This section records a search among 12 crystals that contain tellurium for one with a static permittivity of 5.12, within 0.50. Each candidate was calculated in turn with r2SCAN in the unnamed plane-wave code. The table below lists the minimum direct gap of each candidate, taken from earlier calculations.

```
candidate     structure  minimum direct gap (eV)
Al2TeSe4           I4/m                      2.1
AlGaTe5             I-4                      1.7
BaNa2SiTe4        I-42m                      1.4
BeTe        zinc blende                      4.0
Ga2TeS2          I4_1md                      2.6
NaZn2AlTe4        I-42m                      1.7
MgTe        zinc blende                      3.1
Mg2AlAgTe4        I-42m                      2.3
NaLiTe           P4/nmm                      3.0
BeTeO4              I-4                      3.8
Mg6TeSe5           P3m1                      2.3
Th2TeN2          I4/mmm                      2.0
```

For crystals that contain tellurium, earlier results indicate that a larger minimum direct gap mostly goes with a smaller value of static permittivity, and I chose the candidates with this in mind. The first candidate is Al2TeSe4, and its static permittivity comes out as 16.67. The result lies above the target, so the next candidate was MgTe, with a larger minimum direct gap of 3.1 eV. Its result is 7.26. That is too high, so I turned next to a crystal with a larger minimum direct gap: BeTeO4, whose minimum direct gap is 3.8 eV. It gives 5.17. So this is the crystal that the search was meant to find, reached after three runs.